The target is a film height of 2.632 Å for PbSeO3 (single layer), within 0.010 Å, and the setting to be found is the biaxial strain in its plane. All runs use r2SCAN+SOC in the unnamed code. The available settings are limited to -1.5, 0, +1.5 and +3 %, and no runs are possible between or beyond them.

At 0 %, the first calculation gives 2.519 Å. The result is too low. To see which way to move, a second run is made at -1.5 %, giving 2.628 Å. This is within the tolerance, so the search ends here after two runs.